Goal: a change in volume per atom of −2.942 % (within 0.100 %) for WP2 (C2/m), to be reached by adjusting the pressure. All runs used PBE in VASP 6.6.1. Only the settings 1.5, 3, 4.5 and 6 GPa were available for runs.

Run 1 was made at 3 GPa and gave −1.541 %. Too high. With only one point the direction was not known, so a second run followed at 6 GPa, giving −2.957 %. The search ended here, since the result was inside the tolerance. Total: two runs. For exactly −2.942 %, interpolation between the runs gave a setting of about 5.97 GPa.